## The Debye temperature of VB2 (P6/mmm) as a function of pressure

We determine the pressure at which the Debye temperature of VB2 (P6/mmm) reaches 1226.1 K, within 3.0 K, using PBEsol calculations in VASP. Calculations are available only at 0, 5, 10 and 15 GPa.

A first run at 0 GPa returns 1160.4 K. Starting from an extreme setting, the first run fell short of the target. With one side of the range excluded, 5 GPa was chosen next and gave 1183.6 K.

From the last two runs, a linear estimate puts the target at about 14.2 GPa. The closest available setting is 15 GPa, which gives 1226.3 K. This result lies within the tolerance, which ends the search after three runs.

All runs are collected in the table below, in the order of execution.

```json
[
  {"pressure (GPa)": 0, "elastic Debye temperature (K)": 1160.4},
  {"pressure (GPa)": 5, "elastic Debye temperature (K)": 1183.6},
  {"pressure (GPa)": 15, "elastic Debye temperature (K)": 1226.3}
]
```